Identification of a crystal with a given ionisation energy among films with (100) faces

The search concerned 15 films with (100) faces. An ionisation energy of 5.42 eV, with a tolerance of 0.06 eV, was to be found, and the candidates were calculated one at a time at the PBEsol level with GPAW. Values of mean nearest-neighbour distance from earlier calculations are collected below for all candidates.

```
candidate        crystal structure                    film  mean nearest-neighbour distance (Å)
CuAgS(100)                    Cmcm                   5.8 Å                               2.2610
GaInS2(100)                 Pmn2_1                   7.6 Å                               2.4017
GaInSe2(100)                Pmn2_1                   6.0 Å                               2.4571
NaGeNO(100)                 Pca2_1                  11.2 Å                               1.8944
CoIrSi2(100)                  P2_1                   4.6 Å                               2.3291
Al2O3(100)                    C2/m                   5.7 Å                               1.7964
CsCNO(100)                    Pnma                   7.8 Å                               1.6557
LiGaS2(100)                 Pna2_1                  13.1 Å                               2.2780
Cd3Te2Se(100)                I-4m2                   9.0 Å                               2.6805
NaCuSe(100)                 P4/nmm                  10.1 Å                               2.5576
Zn5Te4Se(100)                 Imm2                   6.4 Å                               2.5129
KMg3In2Bi3(100)                  –  7 Å, In at the surface                               3.0116
Zn2CdSeS2(100)               I-4m2                   7.9 Å                               2.3399
AlGa4As5(100)                  I-4                   9.0 Å                               2.5066
ZnP2(100)                   Pna2_1                   4.6 Å                               2.2172
```

Among films with (100) faces, a larger mean nearest-neighbour distance has mostly been found together with a lower ionisation energy in earlier results. The choice of the next candidate is guided by this. Cd3Te2Se(100) was calculated first, yielding an ionisation energy of 5.34 eV. Since the last result was too low, a candidate with a smaller mean nearest-neighbour distance was taken. For NaCuSe(100) (2.5576 Å), 3.53 eV was obtained. The result for NaCuSe(100) moved away from the target, contrary to the rule of thumb. The mean nearest-neighbour distance is therefore not the only factor, and the search was continued. Since the last result was too low, a candidate with a smaller mean nearest-neighbour distance was taken. For CsCNO(100) (1.6557 Å), 5.71 eV was obtained. A linear estimate from the last two results placed the target at a mean nearest-neighbour distance of about 1.7757 Å. The nearest candidate left was Al2O3(100) (1.7964 Å), which gave 7.03 eV. For Al2O3(100), the deviation from the target increased, in contradiction to the rule of thumb. Factors other than the mean nearest-neighbour distance must contribute, and further candidates were considered. Since the last result was too high, a candidate with a larger mean nearest-neighbour distance was taken. For Zn5Te4Se(100) (2.5129 Å), 5.29 eV was obtained. A linear estimate from the last two results indicated a mean nearest-neighbour distance of about 2.4594 Å. The nearest remaining candidate, GaInSe2(100) (2.4571 Å), yielded 5.42 eV. This crystal meets the tolerance and is recorded as the result of the search, which required six runs.